Which of 12 crystals of space group Cm has a maximum zone-centre phonon frequency without LO shift of 979 cm⁻¹, to within 30 cm⁻¹? Candidates are calculated one after another with PET-OMat-S in UPET.

Previous calculations give the following values of the volume per atom for the candidates.

| candidate | volume per atom (Å³) |
|---|---|
| Si3Ge3Sn2C2 | 19.118 |
| Co3Ni3Pd4 | 12.781 |
| Zr3HfTi2N6 | 11.288 |
| Si4Ge5Pb | 23.828 |
| Ge2TeSe | 26.250 |
| Ga3In2SbAs4 | 27.264 |
| YAl2GaN4 | 12.768 |
| TaNbSb2 | 21.554 |
| In8SbP7 | 27.578 |
| Si3Sn5C2 | 21.641 |
| In5Sb2AsP2 | 30.857 |
| Ga2B3P2N3 | 10.453 |

Earlier results for crystals of space group Cm show that those with a larger volume per atom mostly have a lower maximum zone-centre phonon frequency without LO shift. This trend guides the choice of the next candidate.

The initial calculation, for TaNbSb2, returns 232 cm⁻¹. Too low. The search turns to Ga2B3P2N3, whose volume per atom of 10.453 Å³ is smaller, and finds 985 cm⁻¹. This is close enough to the target of 979 cm⁻¹, and the search concludes with this crystal after two runs.